The aim was to find the pressure at which the volume per atom of AlN (wurtzite) reached 9.80 Å³, within 0.04 Å³. This was done with PBEsol calculations in Quantum ESPRESSO 7.5. Runs could be performed only at 0, 5, 10, 15 and 20 GPa.

A first run was made at 10 GPa and gave 10.01 Å³. The value so far was too high. Since pressure lowers the volume per atom, the next run used 15 GPa, which gave 9.81 Å³. This met the target within the tolerance, which concluded the search.